Search among crystals that contain bismuth for a crystal with a specified mean nearest-neighbour distance

To identify a crystal with a mean nearest-neighbour distance of 2.91 Å (tolerance 0.04 Å) among 14 crystals that contain bismuth, LDA calculations were run in VASP for one candidate at a time.

The following table gives the mean atomic mass of each candidate, which was available beforehand.

```
candidate              mean atomic mass (u)
K2TaBiS6 (P4/mmm)                      66.0
La2AlBiO6 (P4/mmm)                     61.0
BiSbO4 (P-4m2)                         65.8
CuBiSeO (P4/nmm)                       91.9
LiMgBi (half-Heusler)                  80.1
CdBi2 (I4/mmm)                        176.8
MgSnBi2O6 (R3)                         65.7
BiO2 (P4_2/mnm)                        80.3
AuBiTe2 (P3m1)                        165.3
Li2Bi2Se3S (Imm2)                      87.6
La2Pt2BiSb (P-4m2)                    166.5
BiI (P6_3/mmc)                        167.9
Ca2ScBiO6 (P4/mmm)                     43.0
Ba2NbBiO6 (P4/mmm)                     67.3
```

Earlier results for crystals that contain bismuth showed that those with a higher mean atomic mass mostly had a larger mean nearest-neighbour distance. This guided the choice of candidates. The initial candidate, Ba2NbBiO6, gave a mean nearest-neighbour distance of 2.25 Å. The next candidate, AuBiTe2, was chosen for its higher mean atomic mass of 165.3 u, because the previous value was too low. It gave 2.78 Å. The value was below the target. A crystal with a higher mean atomic mass, CdBi2 at 176.8 u, was calculated next and yielded 3.25 Å. The straight line through the previous two results reached the target at a mean atomic mass of about 168.5 u. Among those left, BiI was nearest, at 167.9 u, and its result was 3.13 Å. A linear estimate from the two most recent results put the target near a mean atomic mass of 151.6 u. The closest remaining candidate was La2Pt2BiSb, with 166.5 u, which yielded 2.92 Å. This value agreed with the target of 2.91 Å within the tolerance, and the crystal was taken as the one sought.